I looked for the thickness of a hydrogen-capped film with (110) faces at which SiC (zinc blende) has a band gap of 2.073 eV, within 0.020 eV. The runs used PBE+D3(BJ) in VASP 6.6.1. Before these runs, the structures were relaxed with a different method, PBEsol. The calculations can only be done at 4.6, 6.2, 7.7 and 9.2 Å, so those are the values to pick from.

At 6.2 Å, the result was 2.445 eV. That was above the target, and one run can't show the direction. A second run at 4.6 Å gave 2.695 eV. The value moved away from the target, so I turned around. A run at 7.7 Å gave 2.063 eV. This lies within the tolerance of the target. The search took three runs.